For LiMg7 (P-6m2), the question is which biaxial strain in the (0001) plane gives a mean nearest-neighbour distance of 3.1166 Å within 0.0010 Å. It is answered with vdW-DF-C09 calculations, run in SIESTA. Only the settings -1.5, -1, -0.5 and 0 % are available for runs.

A first run is made at 0 %. It gives 3.1259 Å.

It is known that stretching a crystal usually moves its atoms apart. As the value obtained so far is too high, the search moves to -1 %, and the result there is 3.1169 Å. Since this falls within the tolerance, the search is complete after two runs.